### Biaxial strain in the (001) plane required for a target maximum zone-centre phonon frequency without LO shift in AlGa2P3 (I-4m2)

Search over biaxial strain in the (001) plane for AlGa2P3 (I-4m2). Goal: maximum zone-centre phonon frequency without LO shift 451 cm⁻¹ ± 1 cm⁻¹. Each run uses PBEsol in VASP. The available settings are limited to -1.5, -0.75, 0, +0.75 and +1.5 %.

The first run, at 0 %, gives 445 cm⁻¹. Since the value is too low and a single run gives no direction, the next run is at +0.75 %. Result: 439 cm⁻¹. By a linear estimate the target lies at about -0.75 %. The next run is at the nearest available setting, -0.75 %: 450 cm⁻¹. This meets the target of 451 cm⁻¹ within tolerance, so no further runs are needed.